Screening films with (11-20) faces for a target ionisation energy

Which of 13 films with (11-20) faces has an ionisation energy of 5.20 eV, to within 0.04 eV? The ionisation energy is calculated with PBEsol+D3 in GPAW, one candidate at a time. It should be borne in mind that the atomic positions and cell shapes come from a prior relaxation with PBE.

For each candidate the band gap has been calculated before, and the values are listed in the table.

| candidate | crystal structure | film | band gap (eV) |
|---|---|---|---|
| GaAlAs2(11-20) | – | 10 Å, As at the surface | 0.8 |
| GaInAs2(11-20) | R3m | 10.6 Å | 0.7 |
| MgZnCdTe3(11-20) | P3m1 | 6.8 Å | 1.8 |
| LiO(11-20) | P6_3/mmc | 7.9 Å | 1.8 |
| AlIn2AsP2(11-20) | P3m1 | 4.2 Å | 1.9 |
| Ga2PN(11-20) | P3m1 | 7.1 Å | 1.0 |
| Al5Ga5Sb4As6(11-20) | – | 10 Å, Sb at the surface | 0.3 |
| MgSiN2(11-20) | P3m1 | 9.3 Å | 1.7 |
| Ca2HN(11-20) | P-3m1 | 3.5 Å | 0.4 |
| In2AsP(11-20) | R3m | 10.7 Å | 0.8 |
| Al5Ga5As6P4(11-20) | – | 10 Å, P at the surface | 0.8 |
| InCuO2(11-20) | R-3m | 10.1 Å | 0.2 |
| CdHgSeS(11-20) | R3m | 8.6 Å | 1.0 |

For films with (11-20) faces, earlier results indicate that the ionisation energy is mostly higher where the band gap is larger. We let this steer the search. We begin with CdHgSeS(11-20), and its ionisation energy is found to be 5.71 eV. To bring the value down, we move to GaInAs2(11-20), whose band gap of 0.7 eV is smaller. Its result is 4.94 eV. Since the value is too low, we choose GaAlAs2(11-20), with a larger band gap of 0.8 eV, and obtain 5.18 eV. So this is the crystal we were seeking, and no further candidates need be examined.